Among crystals of space group R-3m, a crystal with the wanted volume per atom

Out of 15 crystals of space group R-3m, we want the one with a volume per atom of 10.7 Å³ within 0.3 Å³. The volume per atom comes from PBE+U calculations in VASP, done candidate by candidate. Each candidate's mean atomic mass is known in advance and given below.

| candidate | mean atomic mass (u) |
|---|---|
| Co5SbO8 | 38.89 |
| Ba5V4AgO15 | 49.53 |
| Cs2V3AgF12 | 41.92 |
| BaCr3NiO8 | 36.92 |
| Eu3Pd6PtB2 | 109.26 |
| Li4CrNi3O8 | 23.99 |
| Eu2Zn11Ga6 | 75.87 |
| Na4Ti3NiO8 | 26.39 |
| Y4Hf3MnO14 | 53.18 |
| Eu2Mn12Co5 | 66.20 |
| Y4TiMn3O14 | 36.01 |
| Sr3Mn10O17 | 36.14 |
| Rb2MgNiF6 | 36.79 |
| Cs4SrFe3F12 | 50.74 |
| Ba4CoRe2O12 | 61.72 |

Earlier results for crystals of space group R-3m show that those with a higher mean atomic mass mostly have a larger volume per atom. We use this to guide the choice among the candidates.

1. First up is Y4TiMn3O14, with a result of 11.6 Å³.
2. To bring the value down we choose a lower mean atomic mass: Na4Ti3NiO8 has 26.39 u and gives 10.8 Å³.

That meets the target of 10.7 Å³ within the tolerance, and the search stops here.